Finding a crystal with a target density among crystals that contain oxygen

To find a density of 9.793 g/cm³, within 0.200 g/cm³, among 12 crystals that contain oxygen, I ran LDA calculations in Quantum ESPRESSO 7.5 for one candidate after another. The candidates and their known mean atomic masses are as follows.

| candidate | structure | mean atomic mass (u) |
|---|---|---|
| BaSrMo2O8 | I-4 | 45.4 |
| LaCuO3 | cubic perovskite | 50.1 |
| AgAu3O2 | R-3m | 121.8 |
| Li2NbOsO6 | R3 | 39.3 |
| CaSnO3 | R3m | 41.4 |
| PbGeO3 | cubic perovskite | 65.6 |
| MgGaInO4 | R3m | 39.0 |
| Sr2CrMoO6 | P4/mmm | 41.9 |
| InAuO | Cmme | 109.3 |
| CO2 | Fd-3m | 14.7 |
| BaSrZrPbO6 | Pmmm | 61.9 |
| GaInO3 | R3c | 46.5 |

Earlier results for crystals that contain oxygen show that those with a higher mean atomic mass mostly also have a higher density, and this is used to guide the choice of candidates.

Starting with CaSnO3, the result is 5.327 g/cm³. That is too low, so the next candidate should have a higher mean atomic mass: InAuO, at 109.3 u. It gave 9.689 g/cm³. This is the crystal in question, and the search ends after two runs.